Calculations with PET-OMAD-S in UPET 0.3.1 were used to find the pressure at which the maximum zone-centre phonon frequency without LO shift of ZrP (rock salt) is 328.7 cm⁻¹, within 2.0 cm⁻¹. There are no runs outside 0, 2.5, 5 and 7.5 GPa, so intermediate settings cannot be checked.

I began at 2.5 GPa and got 340.8 cm⁻¹. Too high. With a single point the direction is unknown, so a second run at 7.5 GPa: 364.0 cm⁻¹.

From a linear estimate the target lies at about −0.1 GPa, so next is 0 GPa, the closest available. It gives 328.9 cm⁻¹. The target was 328.7 cm⁻¹, and this result is within the tolerance, which ends the search.